Problem: at which biaxial strain in the (001) plane does the mean nearest-neighbour distance of Ta6NbC7 (Immm) reach 2.2166 Å, within 0.0009 Å? Calculations with MACE-MPA-0 in MACE 0.3.16 answer this. Only the following settings are available for calculation: -1, -0.5, 0, +0.5 and +1 %.

First run: 0 %, result 2.2294 Å.

With the value too high, the next setting is chosen on the side indicated by physics: stretching a crystal usually moves its atoms apart. This gives −1 %, with the result 2.2160 Å.

The deviation from the target 2.2166 Å is within the tolerance. The search ends here.

Interpolation between the runs gives about −0.955 % for exactly 2.2166 Å.